The density of states near the Fermi level of crystals with the half-Heusler structure that contain ruthenium: a search for a given value

The question was which of 9 crystals with the half-Heusler structure that contain ruthenium had a density of states near the Fermi level of 0.702 states/eV per atom, within 0.050 states/eV per atom. The density of states near the Fermi level was calculated for one candidate at a time with PBEsol in VASP. Before the search, the volume per atom of every candidate was available from earlier work, and these values were tabulated as follows.

| candidate | volume per atom (Å³) |
|---|---|
| ZrRuSb | 20.5 |
| AlCoRu | 15.0 |
| RuMoSi | 15.9 |
| RuWSi | 16.0 |
| RuSiGe | 15.9 |
| YRuBi | 23.7 |
| CoRuSi | 13.4 |
| HfRuSi | 17.8 |
| TiRuSb | 18.8 |

Among crystals with the half-Heusler structure that contain ruthenium, earlier results had shown that a larger volume per atom was mostly accompanied by a higher density of states near the Fermi level. I used this to choose the next candidate.

The search began with RuSiGe, which gave 0.765 states/eV per atom. This was too high, so a crystal with a smaller volume per atom was tried next: AlCoRu, with a volume per atom of 15.0 Å³. It gave 0.680 states/eV per atom. This crystal therefore matched the target of 0.702 states/eV per atom, and the search was complete after two runs.